At which biaxial strain in the (001) plane does the minimum direct gap of Ge7SnSe8 (Cm) reach 1.308 eV, within 0.020 eV? This is determined by calculations with r2SCAN+rVV10 in the unnamed plane-wave code. No settings other than 0, +0.8, +1.6 and +2.4 % were considered in the calculations.

The first run, at 0 %, gives 1.014 eV. The extreme setting used first gave too low a value. Consequently, only the settings on one side were left to be tried, and the run with +1.6 % followed, yielding 1.308 eV. The target 1.308 eV is thereby reached within the tolerance, and no further runs were made.